Matching a target mean nearest-neighbour distance in NaGa2AgTe4 (I-4) by varying the biaxial strain in the (001) plane

For NaGa2AgTe4 (I-4), the aim is a mean nearest-neighbour distance of 2.6968 Å within 0.0004 Å. The biaxial strain in the (001) plane is varied, and each setting is calculated with r2SCAN in the unnamed code. The available settings for this search are -2.25, -1.5, -0.75 and 0 %, so the answer has to be taken from these alone.

We begin at −0.75 %, which yields 2.6994 Å. With the value too high, the choice of the next setting follows from the fact that stretching a crystal usually moves its atoms apart. Accordingly, −1.5 % is tried next, and it yields 2.6966 Å. Since this matches the target of 2.6968 Å within the tolerance, no further runs are needed. If the runs are interpolated, 2.6968 Å itself corresponds to roughly −1.446 %.